# Choice of biaxial strain in the (001) plane for a target maximum zone-centre phonon frequency without LO shift of SiO2 (rutile)

We search for the biaxial strain in the (001) plane that brings the maximum zone-centre phonon frequency without LO shift of SiO2 (rutile) to 920.99 cm⁻¹, within 2.00 cm⁻¹, using PBE calculations in VASP. The available settings are limited to -1.5, -1, -0.5 and 0 %.

The run at 0 % comes first and gives 905.26 cm⁻¹.

With the value of the first run too low at the extreme setting, the search can proceed in one direction only. It continues with -0.5 %, giving 915.05 cm⁻¹.

Fitting a straight line to the last two runs puts the target near -0.80 %. At -1 %, the nearest available setting, the result is 925.12 cm⁻¹.

Settings -1 % and -0.5 % are neighbours, and their results lie on either side of the target, 920.99 cm⁻¹. Neither is within tolerance, so no setting qualifies. The closest result is 925.12 cm⁻¹, for -1 %, and a straight line between the two reaches the target at about -0.79 %.